# Finding the pressure that gives Pd4SiGe (P-6m2) a chosen density

Our target is a density of 9.985 g/cm³ for Pd4SiGe (P-6m2), with a tolerance of 0.020 g/cm³. The setting we vary is the pressure, and each run uses PBE in VASP. The workflow can run calculations only at 0, 1.5, 3, 4.5 and 6 GPa.

At 0 GPa, the first calculation gives 9.788 g/cm³. So far the result is too low, and pressure raises the density. The search therefore moves to 3 GPa, on the side that corrects this, and obtains 9.971 g/cm³. The result is within the tolerance, which ends the search.